# Search for a target maximum zone-centre phonon frequency without LO shift among crystals of space group Pmm2 that contain nitrogen

Among 9 crystals of space group Pmm2 that contain nitrogen, a crystal with a maximum zone-centre phonon frequency without LO shift of 550.69 cm⁻¹, within 20.00 cm⁻¹, is sought. Candidates are calculated one after another with PET-MAD-S 1.6, using UPET. Values of the mean nearest-neighbour distance from earlier calculations are available for all candidates and are collected below.

```
candidate	mean nearest-neighbour distance (Å)
AlInAsN	2.1509
InBSbN	1.9750
WMoSiN	2.2655
AlAsPN	2.0866
GaBSbN	1.9097
NbV3C2N2	2.0995
HfTi2TaN4	2.1596
AlBSbN	1.8934
ZrHfNb2N4	2.2292
```

Earlier results show a trend for crystals of space group Pmm2 that contain nitrogen: those with a larger mean nearest-neighbour distance mostly have a lower maximum zone-centre phonon frequency without LO shift. Candidates are chosen with this in mind.

The search starts with AlBSbN, for which the calculation gives 843.67 cm⁻¹. As the value is too high, a candidate with a larger mean nearest-neighbour distance is selected, namely NbV3C2N2, with 2.0995 Å. Its result is 736.27 cm⁻¹. The result lies above the target. Moving to a larger mean nearest-neighbour distance, the next candidate is ZrHfNb2N4 (2.2292 Å), which gives 667.86 cm⁻¹. Since the value exceeds the target, the next candidate should have a larger mean nearest-neighbour distance. The calculation for WMoSiN, whose mean nearest-neighbour distance is 2.2655 Å, gives 556.24 cm⁻¹. This satisfies the tolerance, so the crystal is the one sought. The search required four runs in total.